The minimum direct gap of crystals with the antifluorite structure: finding a match to a target

With G0W0@LDA in ABINIT, the minimum direct gap of 8 crystals with the antifluorite structure is calculated in turn to find one within 0.040 eV of 6.029 eV. The structures were relaxed beforehand with PBE.

The table lists the known mean atomic mass of every candidate.

| candidate | mean atomic mass (u) |
|---|---|
| Na2S | 26.01 |
| Li2Te | 47.16 |
| Li2S | 15.31 |
| Cs2Te | 131.14 |
| Na2Te | 57.86 |
| Na2O | 20.66 |
| K2Te | 68.60 |
| Rb2S | 67.67 |

For crystals with the antifluorite structure, earlier results link a higher mean atomic mass to lower values of minimum direct gap in most cases, which guides the choice of candidate.

For Li2Te, the first candidate, the minimum direct gap is 4.480 eV. The value is too low, so Li2S is tried next for its lower mean atomic mass of 15.31 u. It gives 6.002 eV. This is the crystal that was looked for, and the search ends.